I want to know at which strain along [110] under uniaxial stress the density of states near the Fermi level of Ti2Ag (I4/mmm) reaches 0.661 states/eV per atom, within 0.006 states/eV per atom. I answer this with LDA calculations in the unnamed plane-wave code. The available runs cover -1.5, 0, +1.5 and +3 % and nothing in between.

At +1.5 % the result is 0.703 states/eV per atom. That is too high, and one run does not tell me which way to go, so I try 0 % next. It gives 0.740 states/eV per atom.

A straight line through the last two runs reaches the target at about +3.2 %. The nearest setting available is +3 %, which gives 0.663 states/eV per atom. This result meets the target within the tolerance, and three runs were enough.